# A screen of crystals that contain mercury for a chosen bulk modulus

Which of 14 crystals that contain mercury has a bulk modulus of 41.66 GPa, within 2.00 GPa? The bulk modulus is calculated for one candidate at a time with r2SCAN in the unnamed code.

Previous calculations have determined the mean nearest-neighbour distance of each candidate. These values are collected in the table below.

\begin{tabular}{lrr}
\hline
candidate & structure & mean nearest-neighbour distance (Å) \\
\hline
HgP4 & P2\_1/c & 2.2442 \\
Ac2ZnHg & Heusler & 3.4430 \\
Cd2HgSe2S & I-4m2 & 2.6093 \\
ZnCdHgSe3 & P3m1 & 2.5576 \\
Ca2CdHgS4 & P3m1 & 2.5971 \\
NaHg2SI & P4/mmm & 2.8707 \\
HgCdTe2 & R3m & 2.8415 \\
ZnHg3Se4 & P-43m & 2.5478 \\
HgSe & wurtzite & 2.6761 \\
Li2HgSiTe4 & I-42m & 2.6195 \\
CaHgO2 & R-3m & 2.0651 \\
CaMg2Hg3O6 & C2/m & 2.0291 \\
CdHgSeS & Pmm2 & 2.5850 \\
MgHgTeSe & P3m1 & 2.6910 \\
\hline
\end{tabular}

Among crystals that contain mercury, a larger mean nearest-neighbour distance has mostly gone with a lower bulk modulus in earlier results. This trend guides the choice of candidates. The first calculation is for NaHg2SI. Its bulk modulus comes out as 26.40 GPa. The result is below the target. The search therefore moves to a crystal with a smaller mean nearest-neighbour distance, ZnCdHgSe3 (2.5576 Å), which gives 54.05 GPa. From the last two points, a straight line predicts a mean nearest-neighbour distance of roughly 2.6979 Å. The nearest remaining crystal is MgHgTeSe, with 2.6910 Å. It yields 42.48 GPa. The search is complete after three runs, because this crystal matches the target within the tolerance.